Exercise: search 11 oxygen vacancies in crystals that contain oxygen for a defect formation energy of 4.709 eV. The tolerance is 0.090 eV. We calculate one candidate at a time with PBEsol in VASP. We already know the maximum shift of a host atom for every candidate from earlier calculations. They are collected in the following table.

```
candidate   crystal structure                                                     defect  max. shift of a host atom (Å)
LaYTa2O8                   P2                  O vacancy (site 2 of 4), cell of 23 atoms                            0.2
IrRu2WO8                 Cmmm        O vacancy (next to 1 Ir and 2 Ru), cell of 23 atoms                            0.5
MgCr2O4              I4_1/amd                                O vacancy, cell of 27 atoms                            0.1
MgZnCdO3               Cmc2_1  O vacancy (next to 1 Cd, 1 Mg and 2 Zn), cell of 23 atoms                            0.7
GaInCu2O4               P-3m1                 O vacancy (next to 1 Cu), cell of 31 atoms                            0.3
Mg2SiGeO6                  Cm                  O vacancy (site 6 of 6), cell of 29 atoms                            0.2
Zn2AlGa3O8               R-3m        O vacancy (next to 3 Ga and 1 Zn), cell of 27 atoms                            0.3
Sr2TiNbO6              P4/mmm                 O vacancy (next to 2 Ti), cell of 29 atoms                            0.1
MgZn5O6                    R3                  O vacancy (site 4 of 4), cell of 23 atoms                            0.3
ZnCdW2O8                   P2                  O vacancy (site 1 of 4), cell of 23 atoms                            0.9
HfSiO4                   Cmmm        O vacancy (next to 1 Hf and 2 Si), cell of 23 atoms                            0.4
```

We can use a trend found in earlier results for oxygen vacancies in crystals that contain oxygen. In these crystals, the defect formation energy is mostly lower where the maximum shift of a host atom is larger. That guides our choice.

A first calculation for the O vacancy in IrRu2WO8 yields a defect formation energy of 3.588 eV.

We are below the target. We therefore move to a smaller maximum shift of a host atom. The candidate the O vacancy in LaYTa2O8 has 0.2 Å and gives 6.646 eV.

The linear estimate gives a maximum shift of a host atom of 0.4 Å. The best match left is the O vacancy in HfSiO4, at 0.4 Å. The calculation gives 5.395 eV.

Consider the range that the search rule and the earlier results allow. The wanted maximum shift of a host atom lies between 0.4 Å and 0.5 Å. We check the untried candidates against this range. None of them falls inside it. The best result remains 5.395 eV, obtained for the O vacancy in HfSiO4.